Which biaxial strain in the (110) plane gives ZrGeO4 (I-4m2) a band gap of 2.70 eV, within 0.03 eV? This is determined with LDA in VASP. The available settings are limited to 0, +1.5, +3 and +4.5 %.

A first run at 0 % yields 3.25 eV. Run one, at the limit of the range, gave too high a value, which leaves the settings on one side. Of these, +1.5 % is next and yields 3.13 eV. Going further, to +4.5 %, gives 2.70 eV. This meets the target within the tolerance. The search ends after three runs.

The table below gives every run in order of execution.

```
strain (%)  band gap (eV)
0                    3.25
1.5                  3.13
4.5                  2.70
```